Which share of Pb replaced by Sn gives MgPbSeS (R3m) the wanted band gap

The target was a band gap of 0.66 eV for MgPbSeS (R3m), within 0.02 eV, reached by varying the share of Pb replaced by Sn. The calculations used PBE in GPAW 26.7.0. Runs were possible only at 0, 33.3, 66.7 and 100 %.

The search started at 100 %, which gave 0.51 eV. The search opened at an extreme setting. The value there was under the target, so the next run moved inward to 66.7 %, which yielded 0.57 eV.

The direction was right, the step too small. The next run, at 0 %, gave 0.81 eV. A linear estimate from the last two runs put the target near 42 %. The run at 33.3 %, the closest setting available, gave 0.67 eV. That met the target of 0.66 eV within the tolerance, which closed the search.